We search 9 crystals that contain indium for a minimum optical phonon frequency of 41 cm⁻¹, allowing a tolerance of 5 cm⁻¹. Each candidate is treated individually with Quantum ESPRESSO at the PBEsol level. The following table gives the bulk modulus of the candidates, taken from previous calculations.

```
candidate          bulk modulus (GPa)
AlIn2N3 (P-3m1)                 201.7
HfInPd2 (Heusler)               165.3
InP (P4_2/mnm)                   61.5
ScInO3 (R3m)                    165.6
AlIn4Sb5 (I-4m2)                 44.7
In2Ru (Fddd)                    133.9
ScInN2 (P-4m2)                  141.5
InBPN (P3m1)                    136.7
Zn2InPN4 (I-4)                  176.9
```

Among crystals that contain indium, previous calculations indicate that a higher bulk modulus generally accompanies a higher minimum optical phonon frequency, and the selection is made accordingly.

The search starts with ScInN2, which gives 160 cm⁻¹. The value lies above the target. The next candidate, AlIn4Sb5, has a lower bulk modulus of 44.7 GPa and gives 34 cm⁻¹. The linear estimate based on the preceding two results gives a bulk modulus of roughly 50.1 GPa. We therefore calculate InP (61.5 GPa), the closest remaining candidate, and obtain 18 cm⁻¹. The result for InP moved away from the target, contrary to the rule of thumb, indicating that the bulk modulus is not the only factor. The search continues. With the result too low, In2Ru is selected for its higher bulk modulus (133.9 GPa). Its calculated value is 43 cm⁻¹. After four runs, In2Ru is found to meet the target, with 43 cm⁻¹.